Target: a minimum direct gap of 1.15 eV, within 0.20 eV, among 9 crystals of space group P4_2/mnm. Candidates are computed one by one using HSE06 in VASP 6.6.1. The geometries come from an earlier r2SCAN relaxation. The mean atomic mass is already known for all candidates:

| candidate | mean atomic mass (u) |
|---|---|
| MgSb2O6 | 40.4 |
| Ga3Ru | 77.6 |
| SiC | 20.0 |
| AlSb | 74.4 |
| AlN | 20.5 |
| MgS | 28.2 |
| ZnO | 40.7 |
| HgS | 116.3 |
| MgO | 20.2 |

Earlier results show that, for crystals of space group P4_2/mnm, the minimum direct gap is mostly smaller when the mean atomic mass is higher. This guides which candidate comes next.

Starting with MgS, the minimum direct gap comes out as 4.50 eV. Too high. Next is Ga3Ru, with the higher mean atomic mass of 77.6 u, giving 1.26 eV. The result is within tolerance, so this is the crystal sought, and the search ends after two runs.